Which biaxial strain in the (001) plane gives NbCoRuMo (Pmmm) a volume per atom of 13.811 Å³ within 0.020 Å³? Calculations with PBEsol in SIESTA 5.4.2 answer this. Only -2.4, -1.2, 0, +1.2 and +2.4 % can be used as settings for the runs.

Starting from 0 % gives 14.025 Å³. The value so far is too high. Since stretching a crystal usually gives it more volume, the next run uses -1.2 %, which gives 13.924 Å³. A linear estimate from the last two points gives about -2.5 %. The closest setting available, -2.4 %, gives 13.820 Å³. That matches the target of 13.811 Å³ within the tolerance, and the search stops here.